**Finding a target formation energy among crystals of space group C2/m**

Calculations with PBE in GPAW, one candidate at a time, should find which of 12 crystals of space group C2/m has a formation energy of -2.90 eV/atom within 0.10 eV/atom. The known mean atomic mass of all candidates appears in the following table.

| candidate | mean atomic mass (u) |
|---|---|
| Ni5Te8 | 101.1 |
| MgZn | 44.8 |
| Na2IrO3 | 47.7 |
| Sr2NbInN4 | 54.9 |
| Ti3NbO8 | 30.4 |
| Pb2BiSbS6 | 93.8 |
| Fe7Ni | 56.2 |
| Co2SiGe | 54.6 |
| Sc4InN5 | 36.5 |
| TiIn6W | 115.1 |
| BaSrCa4F12 | 34.1 |
| Y2Sc3N5 | 38.3 |

To choose among the candidates, the search uses what earlier results show for crystals of space group C2/m, namely that a higher mean atomic mass mostly comes with a higher formation energy. Starting with Na2IrO3, we find a formation energy of -1.19 eV/atom. The result lies above the target. We therefore turn to Ti3NbO8, whose mean atomic mass of 30.4 u is lower, and obtain -2.90 eV/atom. The crystal thus fulfils the condition, and the search ends after two runs.